The band gap of crystals of four elements: finding a suitable crystal

Which of 11 crystals of four elements has a band gap of 1.381 eV, within 0.100 eV? To answer this, we calculate the band gap of one candidate after another with HSE06@PBE in GPAW 26.7.0. The geometries were not optimized anew: they had been relaxed beforehand with r2SCAN. The mean atomic mass of each candidate is already known and is listed below.

```
candidate	structure	mean atomic mass (u)
Ca2NbBiO6	I4/m	48
ZrHf2GeO8	P2/m	54
NaLiBi2O6	R32	54
LaY3Zr4O14	R-3m	45
AlGaSbP	Cm	62
Mg2CdHg3S6	Cm	80
ZnHgPbS3	C2	95
K2TaNbO6	Amm2	45
NaCNO	R3m	16
SrAgSF	P4/nmm	62
Ta3NbN4O4	Cm	63
```

For crystals of four elements, earlier results indicate that the band gap is mostly smaller where the mean atomic mass is higher. The choice of candidate is guided accordingly.

The first candidate is NaCNO. Its band gap comes out as 5.948 eV. Too high a value calls for a higher mean atomic mass. The next candidate is Ta3NbN4O4, at 63 u, and it yields 3.376 eV. The result exceeds the target. We therefore turn to Mg2CdHg3S6, whose mean atomic mass is higher at 80 u, and obtain 1.532 eV. This is too high, so a crystal with a higher mean atomic mass is taken next: ZnHgPbS3, with a mean atomic mass of 95 u. It gives 1.197 eV. With these results in hand, the search ends without a match. Taken together with the rule that guided the search, the evidence places the wanted crystal's mean atomic mass between 80 u and 95 u, yet none of the untried candidates falls in that interval. The closest value found was that of Mg2CdHg3S6, at 1.532 eV.